## ZnCdO2 (P3m1): finding the biaxial strain in the (0001) plane that gives the wanted maximum zone-centre phonon frequency without LO shift

Here we look for a biaxial strain in the (0001) plane that brings the maximum zone-centre phonon frequency without LO shift of ZnCdO2 (P3m1) to 537.73 cm⁻¹. The tolerance is 3.00 cm⁻¹. The runs use PET-OMAD-S in UPET. Only a fixed set of settings can be run: -2.4, -1.2, 0, +1.2 and +2.4 %.

First run: at 0 %, we get 531.99 cm⁻¹. This is below the target. One point alone shows no direction, so we add a run at -2.4 %. It gives 553.97 cm⁻¹. The target is somewhere between the runs at -2.4 % and 0 %. We pick -1.2 % from that range. The result is 539.31 cm⁻¹. That is within the tolerance, so the search stops here.